The question is which strain along [010] under uniaxial stress gives MnCuO2 (C2/m) a transverse strain of -0.3 %, within a tolerance of 0.1 %. Each step is a calculation with PBEsol, carried out in VASP. Runs are available at -1.5, -0.75, +0.75 and +1.5 % and at no other settings.

At +1.5 %, the opening run comes out at -0.5 %. So far the result is too low. Physics offers a guide here: a crystal that is stretched in one direction usually shrinks across it. Following that hint, the next run uses -0.75 % and yields 0.2 %.

On a linear estimate, the target lies at about +0.86 %. The nearest setting that can be used is +0.75 %, and it gives -0.2 %. That falls inside the tolerance, which brings the search to a close.

Gathered in one place, the runs look like this, listed from first to last.

```
strain (%)  transverse strain (%)
1.5                          -0.5
-0.75                         0.2
0.75                         -0.2
```